Which of 15 crystals that contain aluminium has a maximum zone-centre phonon frequency without LO shift of 547.2 cm⁻¹, within 20.0 cm⁻¹? To find out, the maximum zone-centre phonon frequency without LO shift is calculated with MACE-MPA-0 in MACE 0.3.16, one candidate at a time.

The following table lists the bulk modulus of the candidates, known from earlier calculations.

```
candidate   structure  bulk modulus (GPa)
BaZrAl2O6      P2_1/c                 114
AlGa2InSb4       P3m1                  47
AlInCu2O5    P6_3/mmc                 147
TaAlRu2        P4/mmm                 268
AlIn2BSb4       P-4m2                  50
Lu2ScAlO6        C2/m                 170
Zn2Al3GaO8       R-3m                 184
Al4NiCu        P4/mmm                 104
Al3Ga4As6P      I-4m2                  74
Al4P3N           Amm2                  98
Ba2AlSbO6      P4/mmm                 133
Al5SbAs2P2      I-4m2                  81
AlIn4N5          R-3m                 187
Mn2AlGaPb2       P4mm                  36
Al4InAs2P3       Imm2                  85
```

The search is guided by earlier results for crystals that contain aluminium, in which a higher bulk modulus usually came with a higher maximum zone-centre phonon frequency without LO shift.

The first candidate is Al3Ga4As6P, with a maximum zone-centre phonon frequency without LO shift of 392.5 cm⁻¹. The result is too low. Aiming higher, we pick a candidate with a higher bulk modulus, namely Ba2AlSbO6 with 133 GPa, and obtain 650.3 cm⁻¹. The result is too high. Aiming lower, we pick a candidate with a lower bulk modulus, namely Al4P3N with 98 GPa, and obtain 548.4 cm⁻¹. The value lies within the tolerance, which makes this crystal the answer to the search.